The question is at which strain along [010] under uniaxial stress the minimum direct gap of Sc2GeTe3Se (Imm2) reaches 0.531 eV, within 0.005 eV. I answered it with r2SCAN calculations in VASP. For this one, runs can be done at -1.6, -0.8, 0, +0.8 and +1.6 % and nowhere in between.

The run at 0 % is the starting point, and it yields 0.591 eV.

Too high, but a single run doesn't show the trend. A second run at +0.8 % gives 0.612 eV.

From the last two results, a straight line hits the target at roughly -2.29 %. The nearest setting, -1.6 %, gives 0.531 eV.

That meets the target within the tolerance, and the search ends here.

All of the runs discussed so far, in the sequence they were performed:

| strain (%) | minimum direct gap (eV) |
|---|---|
| 0 | 0.591 |
| 0.8 | 0.612 |
| -1.6 | 0.531 |